I sought, among 10 crystals that contain lithium, a crystal with a density of 5.629 g/cm³ within 0.300 g/cm³. The density was computed with optB86b-vdW in VASP, one candidate at a time.

The table below gives the mean atomic mass of every candidate, which was known before the search began.

\begin{tabular}{lrr}
\hline
candidate & structure & mean atomic mass (u) \\
\hline
LiZnCu2 & P4/mmm & 50 \\
LiCl & wurtzite & 21 \\
LiCl & rock salt & 21 \\
LiIn2Pt & Heusler & 108 \\
LiMgAuPd & F-43m & 84 \\
Li2CN2 & I4/mmm & 11 \\
LiAu & CsCl type & 102 \\
Li2InIr & F-43m & 80 \\
LiY2MgNi & Cmmm & 54 \\
Li2InRhO4 & P-3m1 & 37 \\
\hline
\end{tabular}

To choose among the candidates, I rely on a trend seen in earlier results for crystals that contain lithium: where the mean atomic mass is higher, the density is mostly higher as well. I began with LiIn2Pt, for which the density comes out as 10.079 g/cm³. Since the value exceeds the target, the next candidate should have a lower mean atomic mass. I chose LiY2MgNi (54 u) and obtained 3.904 g/cm³. The straight line through the previous two points meets the target at a mean atomic mass near 69 u. I chose Li2InIr, at 80 u, as the nearest remaining candidate and found 8.592 g/cm³. The search therefore ends without a match. Taken together with the rule I followed in choosing candidates, the results so far place the wanted crystal at a mean atomic mass between 54 u and 80 u, yet none of the candidates I have not tried falls in that interval. The nearest result came from LiY2MgNi, at 3.904 g/cm³.